Among crystals that contain carbon, a crystal with the wanted density

The task is to find, among 14 crystals that contain carbon, a crystal whose density lies within 0.3 g/cm³ of 13.6 g/cm³. Candidates are calculated one after the other with PET-OMAD-S in UPET.

Each candidate's mean atomic mass is known beforehand and is shown in the following table.

```
candidate  structure  mean atomic mass (u)
SiC7           P-43m                 14.02
Hf2TaC3         C2/m                 95.66
TiTaNb2C4      I-4m2                 57.83
YMg2PC          P4mm                 36.10
TiMoCN           R3m                 42.46
Sc2CS           P3m1                 33.50
ZrHfC2          R-3m                 73.43
MgSnC2N4        C2/m                 27.88
HfSiC2            Cm                 57.65
LuC2          I4/mmm                 66.33
Lu3PbC         Pm-3m                148.82
Zr2Ta2CN        P3m1                 95.06
VTlC2            R3m                 69.84
Y6GaPbBC        P4mm                 83.32
```

In earlier results for crystals that contain carbon, a higher density is mostly found together with a higher mean atomic mass. This helps in picking the next candidate.

Starting with ZrHfC2, the calculation gives 9.8 g/cm³.

With the value too low, a candidate with a higher mean atomic mass follows. Hf2TaC3, whose mean atomic mass is 95.66 u, gives 13.5 g/cm³.

This matches the target of 13.6 g/cm³, so the search stops with this crystal.